At which pressure does the volume per atom of FeNi3Si2 (P-3m1) reach 10.899 Å³, within 0.030 Å³? Calculations with PBE in VASP are used to find out. For this, the options are 0, 3, 6 and 12 GPa, with nothing outside that list.

First up is 6 GPa, giving 10.648 Å³. 0 GPa comes next, because the value is too low and pressure lowers the volume per atom. This run gives 10.959 Å³. One result is on each side of the target, at 0 GPa and 6 GPa. The run at 3 GPa in between comes out at 10.796 Å³. The target of 10.899 Å³ lies between what 0 GPa and 3 GPa give, and those two are neighbours, so no setting remains to try. Neither result is within tolerance. The best available is 0 GPa with 10.959 Å³, and linear interpolation suggests about 1.1 GPa.